At which biaxial strain in the (0001) plane does the volume per atom of ZrN (NiAs type) come to 11.539 Å³, within a tolerance of 0.030 Å³? To answer this, a series of PBEsol calculations was run in VASP. Calculations are available only at -1.6, -0.8, 0, +0.8 and +1.6 %, so the answer can be given only in terms of these settings.

A first calculation at 0 % gives a value of 11.801 Å³.

The present value is too high. Given that stretching a crystal usually gives it more volume, the appropriate step is towards -1.6 %, and the run at that setting returned 11.524 Å³.

This falls within the tolerance around the target of 11.539 Å³, so the search closes after two runs.